**Finding the thickness of a film with (001) faces that gives Sr2NF (Fd-3m) the minimum direct gap we want**

This example shows how to search for the thickness of a film with (001) faces that brings the minimum direct gap of Sr2NF (Fd-3m) to 0.93 eV, within 0.02 eV. Each run is a PBEsol calculation in the unnamed plane-wave code. Only the following settings are available for the runs: 5.3, 7.9, 10.6 and 13.2 Å.

The first run, at 13.2 Å, gives 1.04 eV. Our first run sat at one end of the range of settings, and the value it gave was too high. The only way forward is towards the other end, so we try 10.6 Å next and obtain 0.99 eV.

We are getting closer, but not yet there. Going further, to 7.9 Å, gives 0.92 eV. The result is close enough to the target value of 0.93 eV, so no further runs are needed.